Calculations with PET-MAD-S 1.6 in UPET are run on 13 crystals of space group P4/mmm in turn. The aim is a maximum zone-centre phonon frequency without LO shift of 382.60 cm⁻¹. The tolerance is 10.00 cm⁻¹.

Each candidate has a mean nearest-neighbour distance from earlier calculations. These values are collected in the following table.

| candidate | mean nearest-neighbour distance (Å) |
|---|---|
| Rb4Cd2CS2 | 2.979 |
| TaAl4W | 2.690 |
| GeSnTeSe | 2.996 |
| Na2CuBiF6 | 2.263 |
| CuPt2W | 2.683 |
| W3MoS12 | 2.325 |
| NaInICl | 3.104 |
| AlPbS2F | 2.331 |
| TaNbSi2 | 2.556 |
| NaAgF2 | 2.396 |
| Hf2CN | 2.291 |
| CsSnI2Br | 3.256 |
| NbPtMo2 | 2.714 |

The choice of candidates is guided by earlier results for crystals of space group P4/mmm. In these, the maximum zone-centre phonon frequency without LO shift is mostly lower when the mean nearest-neighbour distance is larger. The search begins with CuPt2W, which gives a maximum zone-centre phonon frequency without LO shift of 211.17 cm⁻¹. Since the value is too low, the next crystal needs a smaller mean nearest-neighbour distance. Na2CuBiF6 has a mean nearest-neighbour distance of 2.263 Å. Its calculated value is 377.56 cm⁻¹. The sought crystal has been found. No further candidates are checked.